Target: an effective hole mass of 0.22 mₑ, within 0.02 mₑ. Candidates: 9 single layers. I calculate them one by one with PBE, in CP2K. The geometries come from an earlier PBE+D3(BJ) relaxation.

Earlier calculations give the minimum direct gap of each candidate:

| candidate | minimum direct gap (eV) |
|---|---|
| HfSn2Se6 | 0.900 |
| ZrHf3Se7S | 0.532 |
| ZrHf3Se4S4 | 0.738 |
| WMoO4 | 1.764 |
| W2SeS3 | 1.858 |
| ZrHf2S6 | 1.284 |
| WMoTe4 | 1.170 |
| Ta2BiPS4O4 | 2.544 |
| W2Se3S | 1.702 |

Previous results for single layers link minimum direct gap and effective hole mass. Those with a larger minimum direct gap mostly have a larger effective hole mass, and I choose on that basis. First candidate: ZrHf2S6. Result: 0.25 mₑ. Too high. Moving to a smaller minimum direct gap, the next choice is WMoTe4 (1.170 eV), which yields 0.55 mₑ. WMoTe4 went the wrong way, contrary to the rule of thumb. The minimum direct gap does not decide everything. The search goes on. With the result above the target, we chose ZrHf3Se4S4, which had a smaller minimum direct gap at 0.738 eV, and got 0.21 mₑ. That is the crystal sought. I needed three runs to find it.